Calculations with r2SCAN+D4 in VASP are used to find the pressure at which LaAlO3 (cubic perovskite) has a band gap of 4.03 eV. A deviation of up to 0.01 eV is accepted. The available settings are 0, 3, 6, 9 and 12 GPa, and no others can be run.

The first setting is 9 GPa, and it gives 4.11 eV. Too high so far. To learn the direction, a second run is made at 6 GPa, giving 4.08 eV.

A straight line through the last two runs reaches the target at about 1.0 GPa. The nearest available setting is 0 GPa, which gives 4.03 eV. That lies within the tolerance around the target of 4.03 eV. The search stops here.

The following table gives each run in sequence, from first to last.

| pressure (GPa) | band gap (eV) |
|---|---|
| 9 | 4.11 |
| 6 | 4.08 |
| 0 | 4.03 |